Finding the biaxial strain in the (0001) plane that gives CaCd2As2 (P-3m1) a wanted density

Question: what biaxial strain in the (0001) plane gives CaCd2As2 (P-3m1) a density of 5.594 g/cm³, within 0.004 g/cm³? Runs at several settings with SevenNet-0 in SevenNet answer it. Possible runs are restricted to the settings -1.5, -1, -0.5 and 0 %.

A first calculation at 0 % gives 5.507 g/cm³. So far the result is too low. From physics we know that stretching a crystal usually lowers its density. Following that, the next run is at -1 %, which gives 5.564 g/cm³. From the last two results, a straight line meets the target at roughly -1.53 %. The run at -1.5 %, the closest available, gives 5.592 g/cm³. That is close enough to the target 5.594 g/cm³, and the search ends after three runs.